Search among crystals that contain lithium for a given density

One candidate at a time, r2SCAN calculations in VASP give the density of 15 crystals that contain lithium, until one reaches 5.90 g/cm³ within 0.30 g/cm³. Each candidate's mean atomic mass is already available, as listed below.

| candidate | structure | mean atomic mass (u) |
|---|---|---|
| LiNbS3 | R3c | 39.2 |
| LiSiBSe4 | I-4 | 51.7 |
| LiGa2Pt | Heusler | 85.4 |
| Li3MgGa4 | P-4m2 | 40.5 |
| LiW | Pmma | 95.4 |
| BaLi2O2 | I4_1/amd | 36.6 |
| LiCo2O4 | spinel | 27.0 |
| Li2AgSn | F-43m | 60.1 |
| Cs2LiYCl6 | Fm-3m | 57.4 |
| Li6PClO5 | F-43m | 14.5 |
| Li4TaNb3O12 | R3 | 34.0 |
| KLiSn4Cl10 | I422 | 54.7 |
| LiAg2Sn | Heusler | 85.3 |
| LiBiO3 | R-3c | 52.8 |
| Li4AlGa3O8 | P1 | 24.5 |

In crystals that contain lithium, earlier results link a higher mean atomic mass mostly to a higher density. This trend guides which candidate comes next.

The search begins with KLiSn4Cl10, at 3.37 g/cm³. The result is too low. Next is LiGa2Pt, whose mean atomic mass is higher (85.4 u), giving 9.97 g/cm³. A straight line through the last two points meets the target at a mean atomic mass of about 66.5 u, so Li2AgSn (60.1 u) is next. It gives 5.70 g/cm³. This is within tolerance of the target, 5.90 g/cm³, so this crystal is the one sought. The search took three runs.